## Finding the biaxial strain in the (001) plane that gives ZrTiO4 (Cmmm) a chosen volume per atom

At which biaxial strain in the (001) plane does the volume per atom of ZrTiO4 (Cmmm) reach 12.086 Å³, to within 0.040 Å³? Calculations with rigid-ion Morse in LAMMPS 22 Jul 2025 answer the question. The available runs cover 0, +1.2, +2.4 and +3.6 % and nothing in between.

The first run, at 0 %, gives 11.614 Å³. The value so far is too low. Since stretching a crystal usually gives it more volume, the next setting to try is +1.2 %, which gives 11.802 Å³. The direction was right, but the step was too short. A run at +2.4 %, further along, yields 11.998 Å³. Since the last step helped but fell short, the next run is at +3.6 %, further in the same direction. It returns 12.204 Å³. No setting reaches the target of 12.086 Å³. It lies between the results for the neighbouring settings +2.4 % and +3.6 %, but neither is within the tolerance. The closer of the two is +2.4 %, with 11.998 Å³, and a straight line between the two results meets the target at about +2.9 %.